The task is to find which of 11 films with (111) faces that contain platinum has a surface energy of 1.93 J/m², within 0.05 J/m². Single-candidate runs with PBEsol in VASP are used. Values of the mean nearest-neighbour distance from earlier calculations are given for each candidate in the table below.

<table>
<tr><th>candidate</th><th>crystal structure</th><th>film</th><th>mean nearest-neighbour distance (Å)</th></tr>
<tr><td>PrPt3(111)</td><td>Cu3Au type</td><td>4.7 Å</td><td>2.785</td></tr>
<tr><td>VPt3(111)</td><td>Cu3Au type</td><td>6.7 Å</td><td>2.671</td></tr>
<tr><td>ZnPt3(111)</td><td>Cu3Au type</td><td>6.7 Å</td><td>2.704</td></tr>
<tr><td>TiPt3(111)</td><td>Cu3Au type</td><td>9.0 Å</td><td>2.626</td></tr>
<tr><td>Ag3Pt(111)</td><td>Cu3Au type</td><td>6.9 Å</td><td>2.801</td></tr>
<tr><td>In2Pt(111)</td><td>antifluorite</td><td>3.7 Å</td><td>2.718</td></tr>
<tr><td>Co3Pt(111)</td><td>Cu3Au type</td><td>8.3 Å</td><td>2.456</td></tr>
<tr><td>PtSn2(111)</td><td>fluorite</td><td>3.7 Å</td><td>2.763</td></tr>
<tr><td>AgPt3(111)</td><td>Cu3Au type</td><td>9.1 Å</td><td>2.750</td></tr>
<tr><td>Al2Pt(111)</td><td>antifluorite</td><td>10.2 Å</td><td>2.516</td></tr>
<tr><td>Fe3Pt(111)</td><td>Cu3Au type</td><td>4.2 Å</td><td>2.557</td></tr>
</table>

In earlier results for films with (111) faces that contain platinum, mean nearest-neighbour distance and surface energy mostly move in opposite directions, with a larger mean nearest-neighbour distance corresponding to a lower surface energy. Candidates are chosen accordingly.

The search begins with PtSn2(111), for which the calculated surface energy is 0.74 J/m². Since the result falls short of the target, the search turns to Al2Pt(111), whose mean nearest-neighbour distance is smaller, at 2.516 Å. Its result is 1.30 J/m². The value is below the target. The next candidate, Co3Pt(111), has a smaller mean nearest-neighbour distance (2.456 Å) and gives 2.20 J/m². Search ended without a match. From the results obtained and the search rule, the wanted crystal should have a mean nearest-neighbour distance between 2.456 Å and 2.516 Å. No untried candidate falls in this interval. Closest result: Co3Pt(111), with 2.20 J/m².